## Strain along [010] under uniaxial stress and the band gap of SiGeN2O (Cm)

The question addressed here is at which strain along [010] under uniaxial stress the band gap of SiGeN2O (Cm) comes to 3.07 eV, allowing a deviation of 0.01 eV. Calculations with PBE, run in VASP, are used to answer it. Runs can be carried out at -3, -1.5, 0, +1.5 and +3 % and at no other settings.

Starting at 0 %, the value obtained is 3.28 eV. The result is too high, but one run cannot show which way the setting should change, so the next calculation is done at +3 %. It gives 3.08 eV. The result falls within the tolerance around the target 3.07 eV, which ended the search after two runs.